Searching over the share of Ge replaced by Si for a wanted formation energy of MgGeN2 (Pna2_1)

This search concerns MgGeN2 (Pna2_1). We want its formation energy to come to -0.76 eV/atom, within 0.03 eV/atom, by choosing the share of Ge replaced by Si. Each setting is calculated with PET-MAD-S 1.6 in UPET. Only a fixed set of settings is available. These are 0, 25, 50, 75 and 100 %.

A first run at 50 % gives -1.08 eV/atom. The value falls short of the target. A second run is needed to see the trend. At 0 % we get -0.77 eV/atom. The result agrees with -0.76 eV/atom within the tolerance. The search ends after two runs.